**Biaxial strain in the (100) plane as a control on the in-plane stress of InAlSb2 (Pmn2_1)**

Our target is an in-plane stress of -0.7 GPa for InAlSb2 (Pmn2_1), within 0.1 GPa. We vary the biaxial strain in the (100) plane and calculate each setting with PBEsol in VASP. The answer has to come from a fixed set of settings, because runs are possible only at -1.5, -0.75, +0.75 and +1.5 %.

The first run, at +1.5 %, gives 1.4 GPa. The last value is too high, and more stretching needs more tensile stress. So we step to +0.75 %, where the calculation returns 0.7 GPa. A linear estimate from the last two runs points to about -0.75 %. We run at -0.75 %, the closest setting we have, and get -0.7 GPa. We are now within the tolerance, so no further run is needed. The search takes three runs in total.